Candidates from a set of 14 crystals of space group P4/mmm are calculated in turn, with PET-OMat-S in UPET 0.3.1, until one has a Young's modulus within 6.00 GPa of 172.77 GPa. The table lists the volume per atom of each candidate, taken from earlier calculations.

```
candidate,volume per atom (Å³)
Ti4Al3CoCu8,13.59
CoRuSi4,14.07
Ti3Rh2Mo,15.23
CaMgSn2,25.88
PbSnS2,26.07
Sc6AlGaC2,18.20
Mn2ZnAl,13.35
Al4CuPd,16.97
Al4CoNiPt2,13.38
Co2Cu2N,10.89
NaLaBiI,36.39
GaHgRe2,16.54
Co6SiGe,10.98
VNi2RuSi8,14.16
```

In earlier results for crystals of space group P4/mmm, the volume per atom and the Young's modulus mostly move in opposite directions: a larger volume per atom comes with a lower Young's modulus. The search uses this. The calculation for Co6SiGe, the first candidate, yields 157.65 GPa. This is too low, so a crystal with a smaller volume per atom is next: Co2Cu2N, with 10.89 Å³. It gives 170.90 GPa. This crystal is the one sought, and the search ends.